For Ti3NbO8 (Pmm2), the biaxial strain in the (010) plane is varied until the mean nearest-neighbour distance equals 1.8869 Å within 0.0007 Å. All runs use MACE-MPA-0 in MACE. No settings other than -2.4, -1.2, 0, +1.2 and +2.4 % are available for runs.

The first run is made at 0 %. Result: 1.8914 Å.
The value so far is too high. Since stretching a crystal usually moves its atoms apart, −1.2 % was run next. It gave 1.8870 Å.
The target of 1.8869 Å is met within the tolerance. The search is complete after two runs.